The question for MoSe2 (2H-MoS2 type) is which isotropic strain puts its volume per atom at 18.89 Å³, allowing 0.02 Å³ either way. We find out with r2SCAN+rVV10 calculations in the unnamed code. Only the settings -2.91, -2.82, -2.71 and 0 % were available for the calculations.

Our first run is at 0 %, and it comes out at 20.65 Å³. The value so far is too high. Since a stretched lattice has more volume per atom, the next setting should lie on the side that corrects this, so we try −2.82 %, which gives 18.95 Å³. The straight line through the last two points meets the target at roughly −2.920 %. At −2.91 %, the closest available setting, the result is 18.90 Å³. Since the result now agrees with the target within the tolerance, no further runs are needed.